# The strain along [110] under uniaxial stress at which LiZnAs (half-Heusler) attains a specified transverse strain

This brief records a search for the strain along [110] under uniaxial stress that brings the transverse strain of LiZnAs (half-Heusler) to 0.387 %, to within 0.040 %, using r2SCAN as implemented in VASP. Calculations are available only at the following settings: -2, -1, +1 and +2 %.

The search begins at +1 %, which gives -0.179 %.

At this stage the result is too low. It is known that a crystal that is stretched in one direction usually shrinks across it. The search therefore moves to -2 %, where the value is 0.385 %.

The value is sufficiently close to the target of 0.387 %, and the search is complete after two runs.